At which strain along [1-100] under uniaxial stress does the uniaxial stress of GaSe (P6_3/mmc) reach −1.22 GPa, within 0.10 GPa? I ran rVV10 calculations in the unnamed code to find out. The runs are limited to the following settings: -1.5, -0.75, +0.75 and +1.5 %.

Starting at +1.5 % gives 1.14 GPa. More stretching needs more tensile stress. Given that the value is too high, +0.75 % is the sensible next setting, and it gives 0.58 GPa. A straight line through the last two runs reaches the target at about −1.66 %. The nearest available setting is −1.5 %, which gives −1.20 GPa. This one is inside the tolerance, and the search ends with three runs.